Goal of this search: a strain normal to the plane of -1.52 % for ZnO (wurtzite), with a tolerance of 0.30 %. The setting varied is biaxial strain in the (11-20) plane. Calculations use PBE in GPAW. Only a limited set of settings is available. It consists of -3, -1.5, +1.5 and +3 %.

At -3 %, the first run gives 3.43 %. We know that a crystal that is stretched in a plane usually gets thinner across it. The current value is too high. This points to +1.5 % as the next setting. The result is -1.54 %. Close enough. The target of -1.52 % is reached, and the search ends after two runs. Interpolating between the runs, the value would be exactly -1.52 % near +1.48 %.